### Selecting among crystals that contain niobium by effective electron mass

This section identifies which of 9 crystals that contain niobium reaches an effective electron mass of 1.09 mₑ to within 0.06 mₑ. Each candidate is calculated in turn with PBEsol in CP2K. The following table lists the band gap of the candidates, taken from earlier calculations.

```
candidate              band gap (eV)
Na2TaNbO6 (Fm-3m)                1.8
Rb3TaNb2O9 (Cm)                  2.1
Rb3NbTe4 (I-42m)                 1.4
Rb2KNbO8 (I-42m)                 2.8
KLiNb2O6 (R32)                   1.9
KBaNbPbO6 (F-43m)                1.0
NbFeAs (half-Heusler)            0.5
K2NbSbO6 (P4/mmm)                0.4
Cs3NbO8 (I-42m)                  2.8
```

Among crystals that contain niobium, a larger band gap mostly goes with a larger effective electron mass, according to earlier results. The search uses this trend.

The first candidate is NbFeAs, with a calculated effective electron mass of 0.28 mₑ.

This is below the target, so a crystal with a larger band gap is next: Rb3NbTe4, with 1.4 eV. It gives 1.06 mₑ.

This matches the target of 1.09 mₑ, so the search ends with this crystal.